Target: a defect formation energy of 3.4 eV within 0.1 eV, among 12 silicon vacancies in crystals that contain tin. Each candidate is calculated in turn with PET-MAD-S 1.6 in UPET. The table lists the outward shift of the neighbours of each candidate, as obtained in earlier calculations.

```json
[
  {"candidate": "SiGe3Sn4", "crystal structure": "P3m1", "defect": "Si vacancy, cell of 31 atoms", "mean outward shift of neighbours (Å)": -0.472},
  {"candidate": "Si3Ge4Sn", "crystal structure": "P3m1", "defect": "Si vacancy (site 1 of 3), cell of 31 atoms", "mean outward shift of neighbours (Å)": -0.014},
  {"candidate": "Si2Sn", "crystal structure": "P3m1", "defect": "Si vacancy (next to 1 Si and 3 Sn), cell of 23 atoms", "mean outward shift of neighbours (Å)": -0.280},
  {"candidate": "Si2GeSn", "crystal structure": "P-4m2", "defect": "Si vacancy, cell of 31 atoms", "mean outward shift of neighbours (Å)": -0.308},
  {"candidate": "Si14GeSn", "crystal structure": "P-42m", "defect": "Si vacancy (site 3 of 5), cell of 31 atoms", "mean outward shift of neighbours (Å)": 0.855},
  {"candidate": "Si11Sn", "crystal structure": "Cm", "defect": "Si vacancy (site 10 of 11), cell of 23 atoms", "mean outward shift of neighbours (Å)": -0.397},
  {"candidate": "Si4SnC", "crystal structure": "Imm2", "defect": "Si vacancy (site 2 of 4), cell of 29 atoms", "mean outward shift of neighbours (Å)": -0.320},
  {"candidate": "Si2Ge2SnC", "crystal structure": "P3m1", "defect": "Si vacancy (next to 4 Ge), cell of 23 atoms", "mean outward shift of neighbours (Å)": -0.261},
  {"candidate": "Si3Ge2Sn", "crystal structure": "P3m1", "defect": "Si vacancy (next to 3 Si and 1 Sn), cell of 23 atoms", "mean outward shift of neighbours (Å)": -0.491},
  {"candidate": "Si4Ge3Sn", "crystal structure": "Pmm2", "defect": "Si vacancy (site 3 of 4), cell of 31 atoms", "mean outward shift of neighbours (Å)": -0.215},
  {"candidate": "SiSn", "crystal structure": "Imm2", "defect": "Si vacancy (site 3 of 3), cell of 29 atoms", "mean outward shift of neighbours (Å)": -0.459},
  {"candidate": "Si9GeSn2", "crystal structure": "P31m", "defect": "Si vacancy (next to 1 Ge, 1 Si and 2 Sn), cell of 35 atoms", "mean outward shift of neighbours (Å)": -0.299}
]
```

In earlier results for silicon vacancies in crystals that contain tin, the defect formation energy is mostly higher where the outward shift of the neighbours is larger. Candidates are chosen accordingly. First candidate: the Si vacancy in Si11Sn, giving 2.7 eV. This is too low, so a crystal with a larger outward shift of the neighbours comes next: the Si vacancy in Si4Ge3Sn, with -0.215 Å. It gives 3.2 eV. Too low, hence a larger outward shift of the neighbours. The Si vacancy in Si3Ge4Sn, at -0.014 Å, gives 3.4 eV. With the result inside the tolerance of the target, this crystal is the one sought. The search took three runs.